Which of 8 crystals of space group P4/mmm that contain oxygen has a Fermi velocity of 3.9 ×10⁵ m/s, within 0.1 ×10⁵ m/s? We calculate the Fermi velocity one candidate at a time with r2SCAN in VASP 6.6.1. All calculations start from structures relaxed earlier with PBEsol. We already have the mean atomic mass for all candidates, as listed below.

| candidate | mean atomic mass (u) |
|---|---|
| Zr2CO | 53 |
| SrCuO2 | 46 |
| CaCuO2 | 34 |
| InAuO | 109 |
| MgCoO2 | 29 |
| CdCuO2 | 52 |
| CaCoO2 | 33 |
| ZnFeO2 | 38 |

Among crystals of space group P4/mmm that contain oxygen, a higher mean atomic mass has mostly gone with a higher Fermi velocity in earlier results, which helps us decide what to try.

First up is InAuO. Its Fermi velocity is 6.4 ×10⁵ m/s. We need to come down, so we try a lower mean atomic mass: Zr2CO at 53 u, which gives 7.8 ×10⁵ m/s. This time the rule of thumb fails: Zr2CO takes us further from the target, which shows that the mean atomic mass alone does not decide the outcome. We continue. With the result above the target, the next choice is MgCoO2, which has a lower mean atomic mass of 29 u. Its result is 3.9 ×10⁵ m/s. This crystal is the one we were looking for, and the search stops here.